## Finding the strain along [010] under uniaxial stress at which Nb3V3GeSn (Pmm2) reaches a given volume per atom

I looked for the strain along [010] under uniaxial stress at which the volume per atom of Nb3V3GeSn (Pmm2) comes to 16.21 Å³, within 0.01 Å³, using PBE in GPAW. The setup allows runs at -2.4, -1.6, -0.8 and 0 % and at no other settings.

The first setting is 0 %. The result is 16.33 Å³. The value so far is too high. Since stretching a crystal usually gives it more volume, the next run was −1.6 %, which gave 16.23 Å³. The last step went the right way but not far enough, so the next run is at −2.4 %, further on. It gives 16.17 Å³. There is no setting that meets 16.21 Å³ within the tolerance. The results for the neighbouring settings −2.4 % and −1.6 % lie on either side of it, and neither is close enough. −1.6 % is the closer one, at 16.23 Å³. Joining the two results with a straight line gives about −1.87 % for the target.